We want to know at which share of Ge replaced by Sn the mean nearest-neighbour distance of GeSiC2 (P-6m2) comes to 1.837 Å, allowing a deviation of 0.006 Å. Calculations with rVV10 in the unnamed code give the answer. The runs can only be made at the following settings: 0, 33.3, 66.7 and 100 %.

The search begins with a run at 66.7 %, which gives 1.886 Å.

We are above the target, but one run cannot tell us the direction. A second run at 0 % gives 1.837 Å.

This is within the tolerance, so the search ends after two runs.